Selection of crystals that contain scandium by Young's modulus

The aim is to identify, among 10 crystals that contain scandium, a crystal whose Young's modulus is 126 GPa within 10 GPa. Calculations with PET-OMAD-S in UPET are performed on one candidate at a time.

The table below lists the volume per atom of every candidate, taken from earlier calculations.

```
candidate    structure  volume per atom (Å³)
ScInCu2        Heusler                  15.7
ScAlGaBP4           P1                  18.7
Y2Sc2InN5         C2/m                  12.7
ScGaN2          P4/mmm                  10.4
YSc2GaN4        I4/mmm                  11.7
YSc6InN8          Cmmm                  11.7
Sc8AlInN10        R-3m                  11.0
YScIn2N4          P2/m                  12.6
ScAlN2            P3m1                  12.3
Sc6Al3GaN10       Amm2                  10.3
```

In crystals that contain scandium, a larger volume per atom has usually been associated with a lower Young's modulus. This observation, limited to crystals that contain scandium, guides the order in which candidates are examined.

The search begins with Y2Sc2InN5, for which the calculation gives 276 GPa.

Because this value is above the target, the next calculation concerns ScInCu2, whose volume per atom is larger, at 15.7 Å³. It returns 121 GPa.

This crystal thus satisfies the condition of the search, which ends here.